## W3MoSe4S4 (Cm): the shear strain between [001] and [010] required for a specified mean nearest-neighbour distance

The question addressed here was at which shear strain between [001] and [010] the mean nearest-neighbour distance of W3MoSe4S4 (Cm) would equal 2.4430 Å to within 0.0006 Å. It was answered with PBE+D3(BJ) calculations in VASP 6.6.1. The grid of settings comprised 0, +1.5, +3 and +4.5 % only.

At 0 %, the initial calculation yielded 2.4460 Å. Since the result from the extreme setting used first was too high, all remaining candidates lay on one side of it. The run with +3 % followed and yielded 2.4398 Å. A straight line through the last two runs reached the target at about +1.5 %. The nearest available setting was +1.5 %, which gave 2.4432 Å. This agreed with the target of 2.4430 Å within the tolerance, and no more runs were needed after three runs.

For reference, the runs were collected in the table below, arranged in the sequence in which they were made.

```
strain (%)  mean nearest-neighbour distance (Å)
0                                        2.4460
3                                        2.4398
1.5                                      2.4432
```